For CuSn (NiAs type), the goal is a basal-plane product of resistivity and mean free path of 8.571 ×10⁻¹⁶ Ω m², with a tolerance of 0.020 ×10⁻¹⁶ Ω m². The setting to vary is the biaxial strain in the (0001) plane, and each run is a PBEsol calculation in the unnamed code. The available runs cover -2.4, -1.2, 0, +1.2 and +2.4 % and nothing in between.

The first run, at 0 %, gives 8.439 ×10⁻¹⁶ Ω m². The result lies below the target, and one run cannot tell whether to raise or lower the setting. A second run at -1.2 % probes this and gives 8.373 ×10⁻¹⁶ Ω m². Treating the change between the last two runs as linear, we expect the target near +2.4 %. The run at +2.4 %, the nearest available, gives 8.561 ×10⁻¹⁶ Ω m². The value meets the target of 8.571 ×10⁻¹⁶ Ω m² within the tolerance. The search is complete after three runs.

The following table collects each run described so far, from first to last.

```
strain (%)  basal-plane product of resistivity and mean free path (×10⁻¹⁶ Ω m²)
0                                                                         8.439
-1.2                                                                      8.373
2.4                                                                       8.561
```